Using SevenNet-0 in SevenNet, we calculate the density of one candidate after another from 11 crystals of three elements until one comes within 0.300 g/cm³ of 9.028 g/cm³.

The mean atomic mass is already known for every candidate and is listed in the table below.

| candidate | mean atomic mass (u) |
|---|---|
| NiRuGe2 (P4/mmm) | 76.3 |
| Nb6PC5 (P-31m) | 54.0 |
| Nb2CO (P-6m2) | 53.5 |
| GaAl3N4 (R-3m) | 25.8 |
| TiMoC (I-4m2) | 51.9 |
| TaNb3O8 (P2/m) | 49.0 |
| Ca3AsN (Pnma) | 41.8 |
| Sc2InN3 (C2/c) | 41.1 |
| Ni7PtSi4 (Pmm2) | 59.9 |
| HfTaN2 (P-6) | 96.9 |
| Fe2CoPt (Cmmm) | 91.4 |

Since earlier results for crystals of three elements show the density mostly to be higher when the mean atomic mass is higher, the candidates are chosen with this in mind.

First, TiMoC is calculated, giving 6.745 g/cm³. That is too low, so the next candidate is a crystal with a higher mean atomic mass: NiRuGe2, whose mean atomic mass is 76.3 u. It gives 9.112 g/cm³. This crystal meets the requirement, and the search is complete.